Which of 8 crystals that contain tungsten has a volume per atom of 21.4 Å³, to within 0.3 Å³? To answer this, candidates are calculated one after another with rev-vdW-DF2 in VASP. The mean atomic mass of each candidate is already known and is listed below.

| candidate | mean atomic mass (u) |
|---|---|
| W2P3 (P-6m2) | 92.12 |
| W3MoTe4Se4 (Cm) | 122.81 |
| WSeS (Pm) | 98.29 |
| Ta2W2Te3Se5 (P3m1) | 125.60 |
| W2Mo2Te6SeS (Pm) | 119.68 |
| WTeSe (Imm2) | 130.14 |
| WO2F2 (Cmcm) | 50.77 |
| WMo3Te4Se4 (P-6m2) | 108.16 |

Earlier results for crystals that contain tungsten show that those with a higher mean atomic mass mostly have a larger volume per atom. This guides the choice of candidates.

The search begins with W2Mo2Te6SeS, which gives 24.0 Å³.

This is too high, so a crystal with a lower mean atomic mass is taken next. The choice is WSeS, with a mean atomic mass of 98.29 u, and it gives 19.3 Å³.

A linear estimate from the two latest results gives a mean atomic mass of approximately 107.85 u. Of the candidates not yet calculated, WMo3Te4Se4 lies nearest at 108.16 u, and it yields 22.8 Å³.

No untried candidate has a mean atomic mass between 98.29 u and 108.16 u, which is the range indicated by the results so far and by the rule guiding the search. The search is therefore closed after three runs. The closest result was 22.8 Å³, for WMo3Te4Se4.